At which biaxial strain in the (001) plane does the mean nearest-neighbour distance of LaAlO3 (Imma) come to 2.014 Å, within 0.001 Å? Runs with PET-OMat-S in UPET were made to find out. Runs were possible only at the following settings: -3, -2, -1 and 0 %.

The search began at 0 %, which gave 2.029 Å.

So far the value had been too high. It is known that stretching a crystal usually moves its atoms apart. On that basis -2 % was chosen next, and it gave 2.014 Å.

With this the target was reached within the tolerance. The search took two runs in total.